# Determination of the biaxial strain in the (001) plane at which GaCuS2 (I-42d) attains a specified mean nearest-neighbour distance

At which biaxial strain in the (001) plane does the mean nearest-neighbour distance of GaCuS2 (I-42d) come to 2.264 Å, to within 0.001 Å? This is answered here by PBEsol calculations using the unnamed plane-wave code. Calculations are available only at the settings -1.5, -0.75, 0, +0.75 and +1.5 %.

At 0 %, a value of 2.274 Å is obtained. Because stretching a crystal usually moves its atoms apart, a value that is too high indicates on which side the search should continue. Accordingly, −0.75 % is tried next, and 2.269 Å is obtained.

A straight line through the last two runs reaches the target at about −1.50 %. The nearest available setting, −1.5 %, gives 2.264 Å. Agreement with the target within the tolerance is reached, and the search is closed, three runs having been made.

The calculations referred to above are collected in the table that follows, listed in sequence.

```
strain (%)  mean nearest-neighbour distance (Å)
0                                         2.274
−0.75                                     2.269
−1.5                                      2.264
```